We look for the biaxial strain in the (111) plane that gives CsPbBr3 (cubic perovskite) a strain normal to the plane of 2.62 %, within 0.30 %, using AM05 calculations in Quantum ESPRESSO. The available runs cover -2, -1, +1 and +2 % and nothing in between.

We start at +1 % and obtain -1.29 %. So far the result is too low, and a crystal that is stretched in a plane usually gets thinner across it. That points the search toward -2 %, where the value becomes 2.68 %. This lies close enough to the target to end the search.